The task is to find out at which pressure the lattice parameter c of W2MoO9 (P4/mmm) equals 11.26 Å, within 0.01 Å, using calculations with PET-OMAD-S in UPET 0.3.1. Only the settings 0, 2.5, 5, 7.5 and 10 GPa can be used for the runs, so we have to pick from this list.

For a start, we try 0 GPa, which gives 11.41 Å. The value so far is too high. Since pressure usually shortens the lattice parameters, the next run uses 2.5 GPa, and it gives 11.36 Å. If we draw a straight line through the last two results, it hits the target at about 7.5 GPa. We run the nearest available setting, 7.5 GPa, and get 11.29 Å. A straight line through the last two runs reaches the target at about 9.6 GPa. The nearest setting available is 10 GPa, and it gives 11.25 Å. This falls within the tolerance, so the search is finished.